### Search among crystals that contain iridium for a given density of states near the Fermi level

This search covers 9 crystals that contain iridium, and the aim is a density of states near the Fermi level of 0.75 states/eV per atom within 0.04 states/eV per atom. Candidates are calculated one by one with PW91 in SIESTA 5.4.2. Relaxation of the crystal structures had been done beforehand with PBEsol.

The table below lists the mean atomic mass, already known, for each candidate.

| candidate | mean atomic mass (u) |
|---|---|
| TiCoIr2 (P4mm) | 122.8 |
| IrMo (R-3m) | 144.1 |
| PtIrSiGe (Pmn2_1) | 122.0 |
| IrRu (WC type) | 146.6 |
| CoIr2Si6 (I4/mmm) | 68.0 |
| BaSrIrO4 (I4mm) | 68.7 |
| CuIr (C2/m) | 127.9 |
| IrMo (WC type) | 144.1 |
| NiPtIr2Si4 (Pm) | 93.8 |

For crystals that contain iridium, earlier results point to a link: a higher mean atomic mass usually comes with a higher density of states near the Fermi level. The search uses this as a guide. First in line is CoIr2Si6, whose density of states near the Fermi level is 0.35 states/eV per atom. Since the result is below the target, the next candidate has a higher mean atomic mass. The choice is NiPtIr2Si4 (93.8 u), which gives 0.19 states/eV per atom. Moving away from the target, the result for NiPtIr2Si4 goes against the rule of thumb, and the mean atomic mass is evidently not all that counts. The search goes on. With the result too low, IrMo (WC type) is chosen for its higher mean atomic mass of 144.1 u. It yields 0.77 states/eV per atom. Here the search stops, since this crystal meets the target within the tolerance.